## Dependence of the maximum zone-centre vibration frequency of TiO2 (P6_3/mmc) on share of Ti replaced by Sn, with a search for a set value

This section determines the share of Ti replaced by Sn at which the maximum zone-centre vibration frequency of TiO2 (P6_3/mmc) reaches 1002 cm⁻¹, within 2 cm⁻¹. The answer is obtained from PBEsol calculations in VASP 6.6.1. The available runs are restricted to the settings 0, 25, 50, 75 and 100 %.

The search starts at 25 %, where the result is 997 cm⁻¹. The result lies below the target. To establish the direction, a second calculation is carried out at 0 %, which yields 1003 cm⁻¹. The result agrees with the target of 1002 cm⁻¹ within the tolerance, so no further run is needed.